To find the pressure that gives Al (fcc) a shear modulus of 55.5 GPa (within 0.9 GPa), we ran a series of PET-OMAD-S calculations in UPET 0.3.1. Only the settings 0, 2.5, 5 and 10 GPa can be used here, so any value in between has to be judged from these runs.

A first calculation at 0 GPa returns 37.2 GPa. We began at the edge of the range of settings, and the value fell short. The search can only continue on the remaining side, and the next candidate is 2.5 GPa, giving 41.2 GPa. The last two runs suggest, by a straight line, a setting of about 11.4 GPa. At 10 GPa, the closest available, the result is 55.4 GPa. That result is close enough to the target, and the search ends.